# Searching crystals of space group R3m for a target lattice parameter a

One at a time, candidates from 12 crystals of space group R3m are calculated with SevenNet-0+D3(BJ) in SevenNet until one shows a lattice parameter a of 4.42 Å, within 0.05 Å.

The mean atomic mass of each candidate is already known and is listed below.

| candidate | mean atomic mass (u) |
|---|---|
| Cd2SeS | 83.96 |
| ZnCdTe2 | 108.25 |
| Zn2PI | 72.16 |
| ScSb3Te4Se2 | 107.86 |
| MgHgTe2 | 120.02 |
| GaInTe2 | 109.94 |
| GaInS2 | 62.17 |
| WTeS | 114.50 |
| AlIn4P5 | 64.11 |
| MgCdTe2 | 97.98 |
| Mg2Zn3Cd2O7 | 41.54 |
| Si7SnC8 | 25.71 |

Previous results for crystals of space group R3m show mean atomic mass and lattice parameter a rising mostly together, those with a higher mean atomic mass having a larger lattice parameter a. This guides the selection.

The first candidate is Mg2Zn3Cd2O7, whose lattice parameter a comes out as 3.33 Å.

The value falls short of the target, so the search moves to a higher mean atomic mass, taking ZnCdTe2 (108.25 u). Its result is 4.45 Å.

It is thus the crystal that was looked for.